For ZrNbN2 (P4/mmm), the Fermi velocity should reach 8.560 ×10⁵ m/s, within 0.030 ×10⁵ m/s. The biaxial strain in the (110) plane needed is found with PBE in FLEUR MaX-R8.1. The choice is limited to -3.6, -2.4, -1.2 and 0 %, since runs are possible only there.

The search starts at 0 %, which gives 7.920 ×10⁵ m/s. Too low at the end of the range: the first run leaves only one side to search. Running -1.2 % next gives 8.155 ×10⁵ m/s. A linear estimate from the last two runs puts the target near -3.3 %. The closest available setting is -3.6 %, which gives 8.567 ×10⁵ m/s. This meets the target of 8.560 ×10⁵ m/s within the tolerance after three runs.